# Control of volume per atom in SiGe7 (P-4m2) by biaxial strain in the (001) plane

The aim is to find the biaxial strain in the (001) plane that brings the volume per atom of SiGe7 (P-4m2) to 22.1 Å³ with a tolerance of 0.1 Å³. Calculations are carried out at the PBEsol level in GPAW. The settings considered here are limited to -2.4, -1.6, -0.8 and 0 %.

A first run is performed at 0 % and gives 22.6 Å³.

The present value is too high. Because stretching a crystal usually gives it more volume, the appropriate next setting is −1.6 %, and this yields 22.1 Å³.

Agreement with 22.1 Å³ is thus achieved within the tolerance, concluding the search after two runs.